The aim here is to find which of 9 crystals of space group P-42m has a transverse speed of sound of 2.44 km/s within 0.05 km/s, calculating the transverse speed of sound with PET-MAD-S 1.6 in UPET for one candidate at a time.

The following table gathers the mean nearest-neighbour distance of the candidates, taken from earlier calculations.

```
candidate,mean nearest-neighbour distance (Å)
In4AsP2N,2.365
Al4Sb2AsP,2.495
In4SbAsP2,2.619
B4Sb2AsP,2.087
In4SbAs2P,2.632
In4AsPN2,2.315
Y2TiAlN4,2.036
Ga4Sb2AsP,2.484
MgZn2CdSe2S2,2.433
```

Among crystals of space group P-42m, a larger mean nearest-neighbour distance has mostly gone along with a lower transverse speed of sound in earlier results, which served as a guide in this search. The first candidate is In4AsP2N, whose transverse speed of sound comes out as 2.33 km/s. To raise the value, the search moves to a smaller mean nearest-neighbour distance and takes In4AsPN2 (2.315 Å), which gives 2.42 km/s. The value is close enough to 2.44 km/s to identify this crystal as the one sought, after two runs.